**Locating a wanted density of states near the Fermi level among sheets that contain tin**

This entry searches 12 sheets that contain tin for a density of states near the Fermi level of 0.44 states/eV per atom within 0.01 states/eV per atom, calculating one candidate at a time by r2SCAN+D3(BJ) in VASP. The mean nearest-neighbour distance of each candidate is known from earlier calculations and is listed below.

| candidate | form | mean nearest-neighbour distance (Å) |
|---|---|---|
| NbSnS4 | 2 layers | 2.47 |
| SnTeS | 5 layers | 2.73 |
| CdSnTeSe | 3 layers | 2.76 |
| TaSnSeS3 | 2 layers | 2.49 |
| NbSnSe4 | single layer | 2.63 |
| VSnSe2S2 | 2 layers | 2.47 |
| VSnSe4 | 2 layers | 2.55 |
| TaSnS4 | 2 layers | 2.48 |
| TiSnSe2S2 | 2 layers | 2.51 |
| HfSnTe2Se2 | single layer | 2.74 |
| TiSnTe2Se2 | single layer | 2.67 |
| HfSnTe2S2 | single layer | 2.66 |

For sheets that contain tin, earlier results show that a lower density of states near the Fermi level mostly comes with a larger mean nearest-neighbour distance. This guides my choice among the candidates. The first candidate is CdSnTeSe, and its density of states near the Fermi level comes out as 0.12 states/eV per atom. Since the result lies below the target, I choose a candidate with a smaller mean nearest-neighbour distance. It is NbSnS4 (2.47 Å), and the result is 0.44 states/eV per atom. This is the crystal I was looking for.